### Matching a set lattice parameter a for InCuC2O6 (R-3) by varying the pressure

At which pressure does the lattice parameter a of InCuC2O6 (R-3) come to 4.756 Å, within 0.002 Å? Calculations with PBEsol, run in VASP, are used to find out. Runs can be carried out at 0, 1.5, 3 and 4.5 GPa, and nowhere in between.

A first run at 1.5 GPa yields 4.778 Å.
At this stage the result is too high. It is known that pressure usually shortens the lattice parameters, so the search moved to 4.5 GPa, which gave 4.756 Å.
The result is within the tolerance, and no further runs are needed.